### Selecting from crystals of space group Amm2 that contain sulfur by formation energy

To find a formation energy of −0.64 eV/atom, within 0.06 eV/atom, among 9 crystals of space group Amm2 that contain sulfur, we calculate the formation energy of single candidates in turn, with PBEsol in VASP 6.6.1.

Each candidate's mean atomic mass is already available. The table below collects these values.

| candidate | mean atomic mass (u) |
|---|---|
| Cu4Hg2GeSnS8 | 69 |
| Hg4TeSeS2 | 134 |
| MgCdS2O8 | 27 |
| SrCdS2O8 | 33 |
| WMoSO3 | 60 |
| Mg4Te2SeS | 58 |
| CaCdS2O8 | 29 |
| Zn4SeS3 | 55 |
| Cs2Y2Hg2SeS5 | 90 |

For crystals of space group Amm2 that contain sulfur, earlier results suggest that mean atomic mass and formation energy mostly rise together. A candidate with a higher mean atomic mass is therefore likely to have a higher formation energy, and we choose accordingly. First we calculate SrCdS2O8 and find −1.88 eV/atom. The value lies below the target. Moving to a higher mean atomic mass, we calculate Cs2Y2Hg2SeS5, whose mean atomic mass is 90 u, and get −1.33 eV/atom. This is too low, so we turn to a crystal with a higher mean atomic mass: Hg4TeSeS2, whose mean atomic mass is 134 u. It gives −0.15 eV/atom. After three runs, the search ends without a match. Taken together, the results so far and the rule that guided the search place the wanted crystal at a mean atomic mass between 90 u and 134 u, yet none of the untried candidates falls in that range. The closest result was that of Hg4TeSeS2, at −0.15 eV/atom.